The question addressed here is the share of La replaced by K needed for the lattice parameter a of LaY (P3m1) to reach 3.7020 Å within 0.0008 Å. It is answered by r2SCAN calculations run in the unnamed plane-wave code. Calculations are available only at 0, 4.17, 7.14 and 12.5 %.

The initial run is made at 7.14 % and gives 3.7068 Å. The result lies above the target. To find out which way to move, a second run is made at 4.17 %, giving 3.7024 Å. This meets the target 3.7020 Å within the tolerance, and no further run is needed.